Locating the wanted band gap among crystals that contain gallium

Task: find which of 11 crystals that contain gallium has a band gap of 2.809 eV, within 0.100 eV. The band gap is calculated for one candidate at a time with HSE06 in VASP 6.6.1. Geometries were relaxed with r2SCAN in a preceding step. The mean atomic mass of each candidate is already known:

| candidate | mean atomic mass (u) |
|---|---|
| GaInCdO4 (R3m) | 52 |
| Al2GaP3 (P3m1) | 36 |
| YSc6GaN8 (C2) | 34 |
| GaBSb2 (P-4m2) | 81 |
| GaSb3N4 (P3m1) | 61 |
| AlGaTlP3 (P3m1) | 66 |
| GaInBiAs (P-4m2) | 117 |
| Sc3Ga2InN6 (C2) | 39 |
| Nb2GaInO8 (P2) | 42 |
| Ga4SbN3 (P6_3mc) | 55 |
| VGaO3 (R3c) | 34 |

Within crystals that contain gallium, candidates with a higher mean atomic mass have mostly shown a smaller band gap in earlier results, which directs the selection.

1. GaInBiAs comes first and gives 0.000 eV.
2. The result lies below the target, so the search moves to a lower mean atomic mass. AlGaTlP3, at 66 u, gives 1.340 eV.
3. To raise the result, Sc3Ga2InN6 is tried, with a lower mean atomic mass of 39 u. It gives 2.834 eV.

This crystal is the match, found after three runs.